To identify a crystal with an electron affinity of 4.6 eV (tolerance 0.1 eV) among 9 films with (001) faces, candidates were calculated sequentially with WC in GPAW. The input structures were relaxed with PBEsol prior to this work.

Values of band gap for each candidate, from earlier calculations, are listed below.

```
candidate      crystal structure                     film  band gap (eV)
ZnO(001)               rock salt                    6.4 Å          0.750
Ge2PbSe3(001)                  –   9 Å, Ge at the surface          0.605
Na3PS4(001)                    –   14 Å, S at the surface          2.372
TiO2(001)                      –    7 Å, O at the surface          1.436
AgAsO2(001)                   C2                   12.6 Å          2.238
SiGeN2O(001)                P2_1                    9.6 Å          2.692
MnF2(001)                 rutile                    5.0 Å          1.478
Sc3Al2N5(001)                  –  11 Å, Al at the surface          0.232
MgS(001)               rock salt                    7.8 Å          2.808
```

The selection uses a trend from earlier results for films with (001) faces: where the band gap is larger, the electron affinity is mostly smaller.

MgS(001) is calculated first and gives 2.8 eV. Too low. Moving to a smaller band gap, the next run is Ge2PbSe3(001) (band gap 0.605 eV), with a result of 4.7 eV. This is the required crystal. The search is complete after two runs.